The target is a lattice parameter b of 2.876 Å for Al2B3PN4 (Cm), within 0.001 Å, and the setting to find is the pressure. The runs used rev-vdW-DF2 in VASP 6.6.1. We can only run the calculations at 0, 1.5, 3, 4.5 and 6 GPa.

Starting at 0 GPa gives 2.890 Å.

The value so far is too high. Since pressure usually shortens the lattice parameters, the next run was 1.5 GPa, which gave 2.883 Å.

Drawing a straight line through the last two results puts the target near 3.0 GPa. I ran the nearest setting, 3 GPa, and got 2.876 Å.

The result is within the tolerance. The search is finished after three runs.